The question here is which of 12 films that contain tin has an ionisation energy of 8.065 eV, within 0.100 eV. The ionisation energy is calculated with r2SCAN in VASP, one candidate at a time. For reference, these are the mean nearest-neighbour distances of the candidates, known from earlier calculations:

| candidate | crystal structure | film | mean nearest-neighbour distance (Å) |
|---|---|---|---|
| Cu2SnS3(010) | Cc | 11.6 Å | 2.2910 |
| Sn2Pb3Se4S(11-20) | R3m | 8.5 Å | 2.7679 |
| SnSiO4(100) | Pmn2_1 | 8.9 Å | 1.8045 |
| ZrSnS4(110) | Imma | 10.3 Å | 2.4537 |
| HfSnO4(110) | I4_1md | 4.8 Å | 1.9706 |
| Mg2Sn(111) | antifluorite | 11.7 Å | 2.8782 |
| GeSnN2(010) | Ima2 | 3.8 Å | 1.8618 |
| Sn2TeSe(11-20) | R-3m | 4.3 Å | 2.8042 |
| Ge3Sn2Te4Se(11-20) | R3m | 6.4 Å | 2.6877 |
| Cs2SnCl6(111) | Fm-3m | 6.0 Å | 2.7105 |
| GeSnO4(100) | I-4m2 | 7.8 Å | 1.8849 |
| ZnSnSb2(110) | I-42d | 4.4 Å | 2.6665 |

For films that contain tin, earlier results suggest that the mean nearest-neighbour distance and the ionisation energy mostly move in opposite directions: a larger mean nearest-neighbour distance tends to mean a lower ionisation energy. I chose the candidates with this in mind. I started with Cs2SnCl6(111), which gave 7.118 eV. The value is too low, so the next choice was ZrSnS4(110), whose mean nearest-neighbour distance is smaller at 2.4537 Å. It came out at 6.437 eV. With ZrSnS4(110), the result went the wrong way, which shows that the mean nearest-neighbour distance doesn't decide everything. I continued the search. Since the result is below the target, I moved to a smaller mean nearest-neighbour distance and took HfSnO4(110) (1.9706 Å), which gave 8.088 eV. That matches the target of 8.065 eV within the tolerance, so this is the crystal I was looking for. It took three runs to find it.